The search covers 11 crystals that contain chlorine, with the aim of finding a band gap of 1.7 eV (tolerance 0.2 eV). Candidates were calculated one after another with LDA in FLEUR. Structural relaxation was carried out beforehand with PBEsol. The candidates and their known values of mean atomic mass are given in the table below.

| candidate | structure | mean atomic mass (u) |
|---|---|---|
| Na3BrCl2 | Immm | 37 |
| LaClO | P4/nmm | 63 |
| CaCl2 | Pnnm | 37 |
| CsCuCl3 | P6_3/mmc | 61 |
| Na2CdCl4 | Pbam | 43 |
| Sr2SbCl | P3m1 | 83 |
| Sr2NCl | R-3m | 56 |
| Ca2NCl | R-3m | 32 |
| Cu2Ag3Cl5 | C2/m | 63 |
| K4Cl3F | Pm-3m | 35 |
| Ag3ClF2 | I4/mmm | 66 |

Within crystals that contain chlorine, earlier results link a higher mean atomic mass to a smaller band gap in most cases. The candidates were chosen on this basis.

The first candidate is CsCuCl3, with a band gap of 0.0 eV. The value lies below the target. Na2CdCl4, whose mean atomic mass is lower at 43 u, was calculated next and gives 3.4 eV. The linear estimate from the last two results is a mean atomic mass of about 52 u. The closest remaining candidate is Sr2NCl, with 56 u, and it yields 1.7 eV. The result matches the target of 1.7 eV within the tolerance, so this is the crystal sought.